Question: which of 14 crystals that contain tin has a mean nearest-neighbour distance of 2.5434 Å, within 0.0400 Å? The mean nearest-neighbour distance is calculated with PET-OMat-S in UPET, one candidate at a time.

The mean atomic mass is known for all candidates and is given here.

| candidate | structure | mean atomic mass (u) |
|---|---|---|
| Ni4Hg3Sn3 | P2/m | 119.27 |
| La2AuPt3Si3Sn | P1 | 126.30 |
| Si3Ge3Sn2 | R3m | 67.45 |
| Ti3SnO8 | C222 | 32.53 |
| Mg14ZnSn | Amm2 | 32.77 |
| TiSi3SnC3 | P3m1 | 35.86 |
| Mn2CoCuGeSn | P3m1 | 70.62 |
| ScTaPd2Sn2 | R3m | 112.69 |
| SiGeSn | P3m1 | 73.14 |
| Mn2CoCuGeSn | P-6m2 | 70.62 |
| Sn2Pb6Se5S3 | Pm | 123.23 |
| Ga4Co6Ge3Sn | C2 | 69.22 |
| Pt2MoSnS8 | C2/m | 71.78 |
| TaSn2 | I4/mcm | 139.46 |

Earlier results for crystals that contain tin show that a higher mean atomic mass mostly goes with a larger mean nearest-neighbour distance. This guides the choice.

Starting with Mn2CoCuGeSn (P-6m2) gives a mean nearest-neighbour distance of 2.4849 Å. Too low, so the search moves to a higher mean atomic mass. SiGeSn has 73.14 u and gives 2.5426 Å. That matches 2.5434 Å. Search done after two runs.